In this part we want to find which of 15 point defects in crystals that contain selenium has a gap between filled and empty levels of 0.6 eV, within 0.1 eV. The gap between filled and empty levels is calculated for one candidate at a time with HSE06 in the unnamed plane-wave code.

Earlier calculations give us the distance to the site's neighbours of each candidate, listed in the following table.

| candidate | crystal structure | defect | mean distance to neighbours (Å) |
|---|---|---|---|
| GaAgSe2 | I-42d | Cl-doped, cell of 32 atoms | 2.80 |
| Al4SeC2S | I-4 | Sb-doped, cell of 64 atoms | 2.58 |
| ZnAg2GeSe4 | I-4 | Cl-doped, cell of 32 atoms | 2.72 |
| Bi2SeO2 | I4/mmm | 10% Ga | 1.89 |
| SrCuSeF | P4/nmm | S-doped, cell of 32 atoms | 2.42 |
| CdCuAgSiSe4 | I-4 | Zn-doped, cell of 32 atoms | 2.56 |
| Ag2HgSnSe2S2 | C2 | 12.5% Au | 2.73 |
| Mg2CdSeS2 | Cmc2_1 | Au-doped, cell of 36 atoms | 2.57 |
| SrAgBiSe3 | P2_1/m | Sn-doped, cell of 24 atoms | 2.89 |
| Mg2ZnSe2S | Cmc2_1 | Hg-doped, cell of 48 atoms | 2.60 |
| CuBSe2 | I-42d | S-doped, cell of 32 atoms | 1.95 |
| Zr2Te3Se | – | Sb-doped, sheet, cell of 36 atoms | 3.00 |
| BaSc2Se4O12 | P-1 | Ga-doped, cell of 38 atoms | 1.76 |
| CdAg2GeTe2Se2 | C2 | Pb-doped, cell of 32 atoms | 3.01 |
| MgPb5Se4S2 | C2/m | Sn-doped, cell of 48 atoms | 3.05 |

Earlier results for point defects in crystals that contain selenium show that those with a larger distance to the site's neighbours mostly have a smaller gap between filled and empty levels. We used this to guide which candidate to try. The first candidate is S-doped CuBSe2, and its gap between filled and empty levels comes out as 2.4 eV. Since this is too high, the next candidate should have a larger distance to the site's neighbours. We chose Cl-doped ZnAg2GeSe4 (2.72 Å) and got 0.6 eV. This matches 0.6 eV within the tolerance, so the search is over.